Goal of this workflow: among 9 crystals of space group R32, find one whose band gap is within 0.1 eV of 5.8 eV. The candidates are calculated one at a time in GPAW 26.7.0 at the HSE06@PBE level. The structures used here were relaxed beforehand with PBEsol.

To guide the choice, here is the known mean atomic mass of each candidate.

| candidate | mean atomic mass (u) |
|---|---|
| AlInO3 | 38.0 |
| HfHgO3 | 85.4 |
| BaHfAl2O6 | 46.6 |
| HfAl2PbO6 | 53.6 |
| AlIn3O6 | 46.7 |
| MgSnO3 | 38.2 |
| KLiBi2O6 | 56.0 |
| CaHfAl2O6 | 36.9 |
| BaAl2SnO6 | 40.6 |

For crystals of space group R32, earlier calculations suggest that as mean atomic mass rises, band gap tends to fall. The choice of the next candidate follows this trend.

First up is AlInO3. The calculation gives a band gap of 4.2 eV. That is too low, so we move to a crystal with a lower mean atomic mass: CaHfAl2O6, at 36.9 u. It gives 5.8 eV. That matches 5.8 eV within the tolerance, so this crystal is the one, found after two runs.